### Finding a wanted elastic constant C12 among crystals that contain platinum

Which of 11 crystals that contain platinum has an elastic constant C12 of 236.4 GPa, within 10.0 GPa? The elastic constant C12 is calculated one candidate at a time with PBEsol in VASP 6.6.1. Earlier calculations give the formation energy for each candidate. These values are listed below.

```json
[
  {"candidate": "Mg2Pt", "structure": "antifluorite", "formation energy (eV/atom)": -0.56},
  {"candidate": "NiPt2Ru", "structure": "P4/mmm", "formation energy (eV/atom)": 0.06},
  {"candidate": "Cs2PtBr6", "structure": "Fm-3m", "formation energy (eV/atom)": -1.22},
  {"candidate": "Cs2PtC2", "structure": "P-3m1", "formation energy (eV/atom)": -0.05},
  {"candidate": "Cs2PtCl6", "structure": "Fm-3m", "formation energy (eV/atom)": -1.34},
  {"candidate": "ScPt2", "structure": "cubic Laves", "formation energy (eV/atom)": -0.95},
  {"candidate": "NiPt2W", "structure": "P4/mmm", "formation energy (eV/atom)": -0.03},
  {"candidate": "LiPt5", "structure": "P6/mmm", "formation energy (eV/atom)": -0.06},
  {"candidate": "Pt3Ru3W2", "structure": "P-6m2", "formation energy (eV/atom)": -0.19},
  {"candidate": "InPt3", "structure": "Cu3Au type", "formation energy (eV/atom)": -0.37},
  {"candidate": "Al2Pt", "structure": "antifluorite", "formation energy (eV/atom)": -0.88}
]
```

The choice is guided by earlier results for crystals that contain platinum. In these, the elastic constant C12 is mostly higher where the formation energy is higher. LiPt5 is calculated first. The elastic constant C12 is 122.3 GPa. To bring the value up, a crystal with a higher formation energy is chosen. This is NiPt2Ru (0.06 eV/atom), which gives 246.4 GPa. That is within the tolerance, so this crystal is the one sought. The search took two runs.